The task is to find a crystal with an effective electron mass of 0.44 mₑ, within 0.02 mₑ. There are 11 crystals of space group P-3m1 to choose from. We calculate them one by one with TPSS in VASP. Earlier calculations give the minimum direct gap of each candidate. The table below lists them.

\begin{tabular}{lr}
\hline
candidate & minimum direct gap (eV) \\
\hline
Na2PtC2 & 0.39 \\
Cs2PtC2 & 1.32 \\
SrMg2Bi2 & 0.62 \\
BaMg2Bi2 & 0.66 \\
Hf2N2O & 1.99 \\
CaMg2Bi2 & 0.62 \\
Rb2PtC2 & 1.17 \\
Hf2SN2 & 2.01 \\
AlGaCu2O4 & 2.11 \\
Hf2SeN2 & 1.88 \\
K2PtC2 & 1.02 \\
\hline
\end{tabular}

Among crystals of space group P-3m1, a larger minimum direct gap mostly goes with a larger effective electron mass. Earlier results show this. It guides our choice. Our first choice is Na2PtC2. The calculated effective electron mass is 0.14 mₑ. This lies below the target. So we move to a larger minimum direct gap. Rb2PtC2 has 1.17 eV and gives 0.30 mₑ. Linear estimate puts the minimum direct gap at about 1.85 eV, so Hf2SeN2 (1.88 eV) is next. It gives 0.42 mₑ. With this crystal the search is complete.